We have 15 films with (010) faces and want one with an electron affinity of 3.0 eV, allowing 0.1 eV. Calculations with HSE06 in VASP are made for one candidate at a time. The atomic positions and cell shapes come from an earlier relaxation with PBEsol.

We start from values of band gap that were already calculated for every candidate:

| candidate | crystal structure | film | band gap (eV) |
|---|---|---|---|
| Ru2Te3S(010) | – | 13 Å, S at the surface | 0.664 |
| Al5InAs6(010) | Cm | 18.3 Å | 1.549 |
| TiSiN2O(010) | Cc | 11.6 Å | 3.063 |
| CaH2(010) | Pnma | 3.5 Å | 4.516 |
| CaAgSb(010) | Pnma | 6.8 Å | 0.872 |
| AlIn2SbAs2(010) | Imm2 | 8.6 Å | 1.324 |
| Cu2GeS3(010) | Cc | 16.7 Å | 1.406 |
| ZrHfO4(010) | Pc | 15.7 Å | 5.308 |
| Mg2SeS(010) | Pmmn | 21.3 Å | 2.825 |
| Sr2BrCl3(010) | – | 13 Å, Br at the surface | 5.760 |
| Ge3TeSeS(010) | Cm | 4.0 Å | 1.540 |
| TiSnO4(010) | Cmmm | 13.3 Å | 3.467 |
| LiAg2Br3(010) | Cmmm | 8.4 Å | 2.288 |
| NaBS2(010) | P2_1/c | 8.2 Å | 3.261 |
| Si4GeSn(010) | Cm | 8.0 Å, H-capped | 1.913 |

We let earlier results for films with (010) faces guide the choice. In those, a larger band gap mostly came with a smaller electron affinity.

The first candidate is Si4GeSn(010), and its electron affinity comes out as 3.2 eV.

This is too high, so we turn to a crystal with a larger band gap: LiAg2Br3(010), whose band gap is 2.288 eV. It gives 3.5 eV.

Contrary to the rule of thumb, LiAg2Br3(010) took us further from the target. The band gap is evidently not the only factor, so we carry on. Since we are above the target, we choose a crystal with a larger band gap. TiSiN2O(010), at 3.063 eV, gives 3.0 eV.

That is close enough to the target of 3.0 eV, so this crystal is our answer.